To find which of 9 crystals of space group R3m that contain arsenic has a longitudinal speed of sound of 4.106 km/s within 0.060 km/s, calculations with PET-OMat-S in UPET 0.3.1 were carried out candidate by candidate.

The candidates are listed below together with their known mean atomic mass.

```json
[
  {"candidate": "CdSnAsP", "mean atomic mass (u)": 84},
  {"candidate": "Al3GaSb3As", "mean atomic mass (u)": 74},
  {"candidate": "In7As3P4", "mean atomic mass (u)": 82},
  {"candidate": "Al2In3Sb2As3", "mean atomic mass (u)": 87},
  {"candidate": "ZnAlAsS", "mean atomic mass (u)": 50},
  {"candidate": "Lu3AsSe3", "mean atomic mass (u)": 120},
  {"candidate": "CuGeAsSe", "mean atomic mass (u)": 73},
  {"candidate": "Ga5As4P", "mean atomic mass (u)": 68},
  {"candidate": "In5Sb3As2", "mean atomic mass (u)": 109}
]
```

For crystals of space group R3m that contain arsenic, earlier results indicate that the longitudinal speed of sound is mostly lower where the mean atomic mass is higher. This was taken into account when the candidates were chosen.

The search was begun with In5Sb3As2, for which 3.470 km/s was obtained. As the value fell short of the target, Al2In3Sb2As3, whose mean atomic mass is lower at 87 u, was calculated next and gave 4.066 km/s. The search was accordingly concluded, this crystal being the one that was looked for.